At what pressure is the change in volume per atom of Si2GeSnO8 (P3) equal to -9.3 %, within 0.5 %? We answer with PBEsol runs in Quantum ESPRESSO 7.5. Runs are possible only at 2, 4, 6 and 8 GPa.

A first run at 8 GPa yields -14.3 %. Too low already at the end setting: this leaves only the settings on one side. Trying 4 GPa next gives -9.0 %. This is within the tolerance, and the search stops here, after two runs. An interpolation between the runs gives about 4.23 GPa for exactly -9.3 %.